Among 8 crystals of space group Pnma, one with a longitudinal speed of sound of 2.743 km/s is wanted. Results within 0.200 km/s count as a match. The longitudinal speed of sound comes from r2SCAN calculations in the unnamed code, done for one candidate after another.

Each candidate has a known mean atomic mass. These values are given below.

| candidate | mean atomic mass (u) |
|---|---|
| PtSi | 111.6 |
| NaMgF3 | 20.9 |
| Sc2O3 | 27.6 |
| TlAgSe | 130.4 |
| TlAgTe | 146.6 |
| GdScO3 | 50.0 |
| YScO3 | 36.4 |
| TlAgS | 114.8 |

Earlier results for crystals of space group Pnma show a trend. Those with a higher mean atomic mass mostly have a lower longitudinal speed of sound. We use this to guide the choice. For the first run, I chose PtSi. Its calculated longitudinal speed of sound is 4.856 km/s. The last result is above the target. So I looked for a higher mean atomic mass. TlAgTe has a mean atomic mass of 146.6 u and gives 2.524 km/s. Following a linear estimate, the target should lie at a mean atomic mass of about 143.3 u. No remaining crystal is closer to this than TlAgSe, at 130.4 u. Its result is 2.677 km/s. This crystal meets the target. No further candidates need to be checked.